The question here is which of 14 crystals of space group R32 has a minimum direct gap of 2.674 eV, within 0.200 eV. The minimum direct gap is calculated one candidate at a time with PBEsol in Quantum ESPRESSO. Previous calculations have established the mean nearest-neighbour distance of each candidate. These values are collected here.

| candidate | mean nearest-neighbour distance (Å) |
|---|---|
| SrTiIn2O6 | 1.9983 |
| KP2HO6 | 1.7961 |
| Na2NbPO6 | 1.7735 |
| MgSiO3 | 1.8386 |
| MgHfO3 | 2.0421 |
| YAl2GaO6 | 1.8989 |
| SrTiGa2O6 | 1.9247 |
| KZn2BO3F2 | 1.7664 |
| KMg2BO3F2 | 1.7624 |
| KLiTa2O6 | 2.0715 |
| KLiBi2O6 | 2.1566 |
| SrAl2B2S7 | 1.9894 |
| LaSc3B4O12 | 1.5349 |
| SrAl2B2Se7 | 2.1216 |

For crystals of space group R32, previous results indicate that the minimum direct gap is mostly smaller where the mean nearest-neighbour distance is larger. This trend is used to choose candidates. The search begins with KMg2BO3F2. Its calculated minimum direct gap is 4.837 eV. This is too high, so a crystal with a larger mean nearest-neighbour distance is next: SrTiIn2O6, whose mean nearest-neighbour distance is 1.9983 Å. It gives 2.107 eV. Following a straight line through the last two results, the target should lie near a mean nearest-neighbour distance of 1.9493 Å. The closest remaining candidate, SrTiGa2O6 at 1.9247 Å, gives 2.129 eV. That is below the target, so we choose MgSiO3, whose mean nearest-neighbour distance of 1.8386 Å is smaller. It gives 5.396 eV. A straight line through the last two results places the target at a mean nearest-neighbour distance of about 1.9103 Å. The closest remaining candidate is YAl2GaO6 (1.8989 Å), which gives 2.690 eV. The search is complete after five runs, with this crystal as the result.